Selecting crystals that contain nitrogen by bulk modulus

Calculations with PBEsol in the unnamed plane-wave code, done one candidate at a time, are used to find which of 14 crystals that contain nitrogen has a bulk modulus of 279 GPa within 10 GPa. From earlier calculations, the formation energy of every candidate is already known:

```
candidate  structure  formation energy (eV/atom)
CdNi3N         Pm-3m                       −0.15
ZrSi5N8         R-3m                       −0.98
AlIn3P3N        P3m1                       −0.13
AlIn5N6         P3m1                       −0.18
Ca2AuN          Cmcm                       −0.83
VWN2            Imm2                       −0.93
CaMg5N4           C2                       −0.77
ZrHf3CN3        Amm2                       −1.70
Zr3Ta5N8        Amm2                       −1.46
Zr2TaC2N        P3m1                       −1.13
Ga6PN5          P3m1                       −0.42
Zr2SiN3        P-3m1                       −1.22
WN          wurtzite                       −0.21
TiMoN2        P4/mmm                       −1.10
```

Earlier results for crystals that contain nitrogen show that those with a higher formation energy mostly have a lower bulk modulus. This guides the choice among the candidates.

Ca2AuN comes first. Its bulk modulus is 66 GPa. With the result too low, ZrHf3CN3 is chosen for its lower formation energy of −1.70 eV/atom. It returns 271 GPa. That value meets the target of 279 GPa, so this crystal is the one looked for.